This study searches 12 crystals that contain titanium for a density of states near the Fermi level of 1.0 states/eV per atom within 0.1 states/eV per atom. Each candidate is evaluated in turn with PBEsol as implemented in Quantum ESPRESSO 7.5. The table below gives the mean nearest-neighbour distance of each candidate, taken from previous calculations.

| candidate | structure | mean nearest-neighbour distance (Å) |
|---|---|---|
| HfTi2Nb2N5 | R-3m | 2.150 |
| ZrTiSi2 | P2_1/m | 2.528 |
| HfTiSi2 | Cmmm | 2.629 |
| Ti2AgPt | P4/mmm | 2.753 |
| Ti2N | R-3m | 2.056 |
| HfTi2C2N | P-3m1 | 2.165 |
| Ti2CN | P4/mmm | 2.122 |
| Ti2CoPt | P4/mmm | 2.620 |
| TiWSi2 | Pmn2_1 | 2.502 |
| TiW2 | Fmmm | 2.712 |
| Ti2MoSi4Ge2 | C222 | 2.541 |
| Ti2RhRu | P4/mmm | 2.646 |

Among crystals that contain titanium, previous calculations show that a larger mean nearest-neighbour distance generally accompanies a higher density of states near the Fermi level. The selection is informed by this correlation. For the first candidate, Ti2N, the calculated density of states near the Fermi level is 0.8 states/eV per atom. As this falls short of the target, a crystal with a larger mean nearest-neighbour distance is chosen next: HfTi2Nb2N5, with 2.150 Å, which gives 0.4 states/eV per atom. With HfTi2Nb2N5, the result diverges from the target despite the rule of thumb, suggesting that factors other than the mean nearest-neighbour distance also play a role. The search goes on. Since the result lies below the target, the next candidate should have a larger mean nearest-neighbour distance. The choice is Ti2MoSi4Ge2 (2.541 Å), giving 0.3 states/eV per atom. Contrary to expectation, Ti2MoSi4Ge2 takes the result further from the target. The mean nearest-neighbour distance is thus not all that matters, and the search proceeds. With the value too low, a larger mean nearest-neighbour distance is sought, and Ti2AgPt (2.753 Å) is selected. It returns 1.2 states/eV per atom. From a linear estimate through the last two points, the target should lie at a mean nearest-neighbour distance of approximately 2.706 Å. We therefore calculate TiW2 (2.712 Å), the nearest remaining candidate, obtaining 1.0 states/eV per atom. The target is reproduced within the tolerance, and this crystal is accordingly selected.